Crystals of space group Fm-3m: crystal with a given formation energy

Target: a formation energy of -2.71 eV/atom within 0.10 eV/atom. Candidates: 14 crystals of space group Fm-3m. Calculations: r2SCAN, VASP 6.6.1, one at a time. Mean nearest-neighbour distance of the candidates, from earlier calculations:

| candidate | mean nearest-neighbour distance (Å) |
|---|---|
| Ba2TiSiO6 | 2.0551 |
| InW3 | 2.8004 |
| Rb2NbVO6 | 2.1069 |
| Pd7W | 2.7638 |
| BaSrHf2O6 | 2.2390 |
| TiSnPb2O6 | 2.1387 |
| ZrTiPb2O6 | 2.1543 |
| Mg2FeCl6 | 2.5416 |
| Cu3Ir | 2.5225 |
| HgPb2TeO6 | 2.1545 |
| KHf2BiO6 | 2.2159 |
| Ca6SiSnO2 | 2.5818 |
| TiMo3 | 2.7266 |
| Rb2KAsF6 | 2.3250 |

Earlier results for crystals of space group Fm-3m show that those with a larger mean nearest-neighbour distance mostly have a higher formation energy. This guides the choice among the candidates.

1. The first candidate is BaSrHf2O6. Its formation energy: -3.73 eV/atom.
2. Since the last result is too low, the next candidate has a larger mean nearest-neighbour distance: Cu3Ir, at 2.5225 Å, giving 0.17 eV/atom.
3. A straight line through the last two results puts the target at a mean nearest-neighbour distance of about 2.3131 Å. Nearest among those left: Rb2KAsF6 (2.3250 Å), which gives -2.69 eV/atom.

The target is -2.71 eV/atom, and this crystal meets it. Total: three runs.